Finding a target effective electron mass among crystals that contain aluminium

The task is to find, among 13 crystals that contain aluminium, a crystal with an effective electron mass of 0.100 mₑ, within 0.020 mₑ. We calculate the effective electron mass for one candidate after another, with HSE06 in the unnamed code. Before these calculations, the structures were relaxed with a different method, r2SCAN. The table below summarizes the minimum direct gap of each candidate, taken from earlier calculations.

| candidate | minimum direct gap (eV) |
|---|---|
| Al6SbAs3P2 (P3m1) | 1.2 |
| AlIn3O6 (R3) | 3.5 |
| AlPSe2S2 (C2) | 2.8 |
| Al3SbAsP (P3m1) | 1.4 |
| AlGa2In2N5 (I-4m2) | 2.0 |
| Al4CdAs4Te (R3m) | 1.6 |
| AlGa2InSb4 (P3m1) | 0.6 |
| Al5Sb4As (R3m) | 1.1 |
| AlIn2Cu3O6 (C2/m) | 2.2 |
| AlGa2In2Sb5 (I-4m2) | 0.7 |
| Al4CdAs4S (R3m) | 2.4 |
| Al5AsP3N (R3m) | 0.7 |
| Al4CdAs4Se (R3m) | 2.4 |

Among crystals that contain aluminium, a larger minimum direct gap has mostly gone together with a larger effective electron mass in earlier results. This helps us decide which candidate to try next. The first candidate is AlIn3O6, and its effective electron mass comes out as 0.247 mₑ. That lies above the target, so we look for a smaller minimum direct gap. The choice is Al4CdAs4S, whose minimum direct gap is 2.4 eV, and the result is 0.335 mₑ. The calculation for Al4CdAs4S moved away from the target. This shows that the minimum direct gap is not the only thing that counts, and we continue. We are above the target, and a crystal with a smaller minimum direct gap comes next: Al6SbAs3P2, at 1.2 eV. Its result is 0.384 mₑ. The result for Al6SbAs3P2 moved away from the target, against the rule of thumb, so the minimum direct gap is not all that counts. We continue the search. Since the value is too high, the next candidate should have a smaller minimum direct gap. We take AlGa2InSb4, with 0.6 eV, which gives 0.089 mₑ. This is close enough to the target, so we have found the crystal in question.